In this protocol the formation energy of 13 crystals of four elements is calculated one crystal after the other with r2SCAN in the unnamed code until one of them reaches -0.4712 eV/atom within 0.1000 eV/atom. Earlier calculations provide the volume per atom for every candidate, and these values are collected in the table below.

| candidate | structure | volume per atom (Å³) |
|---|---|---|
| SrHf2PbO6 | P4mm | 14.1 |
| KYNiO3 | Imm2 | 12.9 |
| Ba2SrTi3O9 | Cmmm | 12.5 |
| Ge3Pb3Te5S | Pmmm | 30.1 |
| CaMnPF | P4/nmm | 16.1 |
| ScTa2NbRe2 | Cm | 18.0 |
| TaSbP4O10 | Pc | 14.6 |
| AlIn2Sb2N | P3m1 | 26.0 |
| ZnGaCuSe3 | Cm | 22.2 |
| TiNb2CN2 | P3m1 | 10.5 |
| ZrZnCu2Se4 | I-4 | 23.1 |
| MgAg2SnSe4 | I-42m | 27.4 |
| Y2ZrSiO7 | Cm | 14.6 |

For crystals of four elements, earlier results indicate that a larger volume per atom mostly comes with a higher formation energy, so the next candidate is picked accordingly.

1. The calculation for Ba2SrTi3O9, the first candidate, yields -3.4190 eV/atom.
2. Since the result lies below the target, we turn to a crystal with a larger volume per atom, namely MgAg2SnSe4 at 27.4 Å³. It gives -0.5800 eV/atom.
3. To raise the value toward the target, a crystal with a larger volume per atom is chosen next: Ge3Pb3Te5S, at 30.1 Å³, which gives -0.1555 eV/atom.

The search ends here without a match. Judging from the results so far and the rule that guided the selection, the sought crystal should have a volume per atom between 27.4 Å³ and 30.1 Å³, yet none of the untried candidates falls within that interval. The closest result was that of MgAg2SnSe4, with -0.5800 eV/atom.